Search over thickness of a hydrogen-capped film with (010) faces for a chosen band gap of Si3Sn (Fmm2)

The target was a band gap of 0.7 eV for Si3Sn (Fmm2), within 0.1 eV, reached by varying the thickness of a hydrogen-capped film with (010) faces. The calculations used PBEsol in Quantum ESPRESSO. Runs were possible only at 4.8, 9.6, 14.4 and 19.2 Å.

Run 1 was made at 19.2 Å and gave 0.3 eV. The search opened at an extreme setting. The value there was under the target, so the next run moved inward to 14.4 Å, which yielded 0.4 eV. The result moved toward the target but fell short. A run further on, at 4.8 Å, gave 1.0 eV. The target lay between the results at 4.8 Å and 14.4 Å, so the next run was at 9.6 Å, between them. It gave 0.7 eV. As this lay within the tolerance, the search stopped here, having used four runs.